Which of 9 crystals of three elements has an effective electron mass of 0.20 mₑ, within 0.02 mₑ? The effective electron mass is calculated with PBE in the unnamed plane-wave code, one candidate at a time. Previous calculations supply the band gap for all candidates. They are collected in the following table.

| candidate | structure | band gap (eV) |
|---|---|---|
| InB3O6 | C2 | 3.2 |
| LiNbS3 | R3c | 0.8 |
| NaTaO3 | R3c | 2.9 |
| YGaN2 | P-4m2 | 0.4 |
| GaAl3N4 | P-43m | 3.3 |
| Sn4Se5S3 | Cm | 0.4 |
| PbZrO3 | cubic perovskite | 2.3 |
| MgZnO2 | Cm | 1.9 |
| Y2GaN3 | P3m1 | 0.6 |

Earlier results hold a useful trend for crystals of three elements. Their effective electron masses mostly rise with their band gaps, so a larger band gap points to a larger effective electron mass, and this guides the choice.

The calculation for PbZrO3, the first candidate, gives 0.28 mₑ.

The result is too high. With a smaller band gap of 0.8 eV, LiNbS3 is next and gives 0.64 mₑ.

The result for LiNbS3 moved away from the target, against the rule of thumb. So the band gap is not all that counts, and the search goes on. With the value above the target, YGaN2 is chosen for its smaller band gap of 0.4 eV. Its result is 0.22 mₑ.

This is the crystal sought. It was found after three runs.